Which of 16 crystals of three elements has a minimum direct gap of 4.2 eV, to within 0.1 eV? We calculate the minimum direct gap with optB88-vdW in CP2K, one candidate at a time. Earlier calculations have already provided the volume per atom for all candidates. They are collected in the following table.

```
candidate  structure  volume per atom (Å³)
NaHF2           R-3m                12.148
WSeS           P-3m1                20.015
Hf3Se5S           R3                25.176
Cs2PtBr6       Fm-3m                33.711
Mg4ZrN4        P-43m                13.653
HfPtS4          P2/m                20.782
La2CdS4       spinel                29.362
PtTeS          F-43m                25.704
Sn2PF         Pmn2_1                25.531
LuGaN2          R-3m                11.688
AlBN2            R3m                 8.326
PbIBr            R3m                40.406
PbBi2Te4        R-3m                36.833
Sr2HfO4       I4/mmm                15.301
GaInO3           R3c                11.532
K2PdO2          Immm                16.332
```

Among crystals of three elements, a larger volume per atom has mostly gone together with a smaller minimum direct gap in earlier results, and this guides our choice.

Starting with Mg4ZrN4, we obtain 2.7 eV. Too low, then, and so the next candidate should have a smaller volume per atom. We take AlBN2 (8.326 Å³) and find 4.2 eV. At 4.2 eV, AlBN2 meets the target of 4.2 eV. This ends the search after two runs.